Our question concerns ZnCdO2 (R3m): what biaxial strain in the (11-20) plane brings its in-plane stress to −1.51 GPa, give or take 0.20 GPa? To find out, we run SevenNet-l3i5+D3(BJ) calculations in SevenNet 0.13.0. You are limited to the settings -1, -0.5, +0.5 and +1 %, and no runs can be made at values in between.

At −0.5 %, where we start, the calculation gives −0.77 GPa.

Since the value is too high and more stretching needs more tensile stress, there is no need to test settings on the other side. The next run, at −1 %, produces −1.51 GPa. This meets the target of −1.51 GPa within the tolerance, and the search is complete.